### Finding the biaxial strain in the (0001) plane that gives MoN (P6_3/mmc) its target in-plane stress

The question for MoN (P6_3/mmc) is at which biaxial strain in the (0001) plane its in-plane stress reaches -7.913 GPa, within 2.000 GPa. We are answering it with PBEsol calculations in GPAW. For now, the set of settings we can run is limited to -2, -1, +1 and +2 %.

We started at +1 % and got 7.292 GPa. Our current value is too high, and more stretching needs more tensile stress. That tells us which side to search, so the next setting was -1 %, giving -7.988 GPa.

At -1 % we get -7.988 GPa, close enough to -7.913 GPa, and the search ends after two runs. By interpolation between the runs, exactly -7.913 GPa lies at about -0.99 %.